# Screening crystals that contain nickel for a chosen transverse speed of sound

With MEAM in LAMMPS 22 Jul 2025, the transverse speed of sound of 14 crystals that contain nickel is calculated in turn to find one within 0.02 km/s of 3.17 km/s. Known values of volume per atom from earlier calculations:

| candidate | structure | volume per atom (Å³) |
|---|---|---|
| MnCo2Ni5 | Cmmm | 11.13 |
| MnFe4Ni11 | Cm | 11.33 |
| MnFe2CoNi8 | Pmm2 | 11.25 |
| MnCoNi6 | Pmm2 | 11.17 |
| MnFeNi2 | P4mm | 11.56 |
| Ti3Ni5 | Amm2 | 12.83 |
| CrFe2Co2Ni7 | P-4m2 | 11.21 |
| FeCoNi2 | Pmm2 | 11.23 |
| Co2Ni3 | Immm | 10.99 |
| NiCu3 | Cu3Au type | 11.57 |
| Ni4Pd | R-3m | 11.91 |
| Co3Ni2 | C2/m | 11.04 |
| MnFeNi6 | P4/mmm | 11.26 |
| NiPd | P4/mmm | 13.12 |

Earlier results for crystals that contain nickel show that those with a larger volume per atom mostly have lower values of transverse speed of sound. This guides the choice.

Calculated first, MnCoNi6 gives 3.09 km/s. Too low. Moving to a smaller volume per atom, the next candidate is Co2Ni3 (10.99 Å³), which yields 3.16 km/s. That meets the target of 3.17 km/s, and the search stops after two runs.